# A search of crystals of space group P-43m that contain tin for a given bulk modulus

Which of 10 crystals of space group P-43m that contain tin has a bulk modulus of 69 GPa, within 1 GPa? To find out, the bulk modulus was calculated for one candidate after another with GFN1-xTB in tblite. The mean nearest-neighbour distance of each candidate is already known from earlier calculations and is listed in the table below.

| candidate | mean nearest-neighbour distance (Å) |
|---|---|
| Ge5Sn3 | 2.54 |
| SiSn7 | 2.70 |
| Ge3Sn5 | 2.66 |
| SiGe4Sn3 | 2.52 |
| Si3Ge4Sn | 2.48 |
| Si7Sn | 2.44 |
| Si5Sn3 | 2.47 |
| Si4Ge3Sn | 2.48 |
| Ge7Sn | 2.52 |
| Si3SnC4 | 1.94 |

Among crystals of space group P-43m that contain tin, previous results show that the bulk modulus is mostly lower where the mean nearest-neighbour distance is larger, so the choice was guided by the mean nearest-neighbour distance. First, Ge3Sn5 was calculated, and the result is 63 GPa. As this is too low, a crystal with a smaller mean nearest-neighbour distance was needed, and Ge5Sn3, at 2.54 Å, gives 67 GPa. Since the result is too low, I moved to SiGe4Sn3, whose mean nearest-neighbour distance is smaller at 2.52 Å, and this gives 69 GPa. This lies close enough to the target of 69 GPa, so the search ended with this crystal after three runs.